The strain along [110] under uniaxial stress at which the minimum direct gap of Sr2TiSnO6 (I4/m) equals 2.791 eV, to within 0.007 eV, is found by calculations in VASP with PBE. Runs can be carried out at 0, +1, +2 and +3 % and at no other setting.

Starting at 0 % gives 2.829 eV. The first run used a setting at one end of the range, and its value was too high. Only settings on one side remain, so the next run uses +2 %. It gives 2.742 eV. Fitting a straight line to the last two runs gives roughly +0.9 %. The closest setting is +1 %, where the value is 2.786 eV. The result lies within the tolerance, and the search stops here, after three runs.